For Si9Ge (Cm), we vary the pressure until the volume per atom matches 19.76 Å³ within 0.06 Å³. All runs use PBEsol in GPAW 26.7.0. The available settings are limited to 0, 1.5, 3 and 6 GPa.

Our starting point is 0 GPa, with a result of 20.38 Å³.

So far the result is too high. From physics, pressure lowers the volume per atom. This points to 3 GPa, and the run gives 19.76 Å³.

The result meets the target of 19.76 Å³ within the tolerance, so the search stops after two runs.